### Tuning the density of AlN (rock salt) by biaxial strain in the (001) plane

We looked for the biaxial strain in the (001) plane at which AlN (rock salt) has a density of 4.10 g/cm³, to within 0.01 g/cm³, using PET-OMat-S in UPET 0.3.1. Runs were only possible at -3.6, -2.4, -1.2 and 0 %.

We started at -3.6 %, which gave 4.23 g/cm³. Because stretching a crystal usually lowers its density and the last result was too high, the next setting followed directly: -2.4 %. Its run gave 4.17 g/cm³.

Following a straight line through the last two points, the target should be reached near -1.0 %. We used -1.2 %, the nearest available setting, and obtained 4.10 g/cm³. This was close enough to 4.10 g/cm³, which ended the search after three runs.